For YSc2Ga2N5 (Imm2), the strain along [001] under uniaxial stress is varied until the density equals 5.819 g/cm³ within 0.005 g/cm³. Each run uses PET-OMAD-S+D3(BJ) in UPET 0.3.1. Runs are possible only at the following settings: -1.6, -0.8, 0, +0.8 and +1.6 %.

The search starts at 0 %, which gives 5.870 g/cm³. The current value is too high. Since stretching a crystal usually lowers its density, the next run moves to +0.8 %, which gives 5.844 g/cm³. A straight line through the two latest results gives about +1.57 %. The nearest setting that can be used is +1.6 %. It gives 5.818 g/cm³. The value is within the tolerance. The search ends.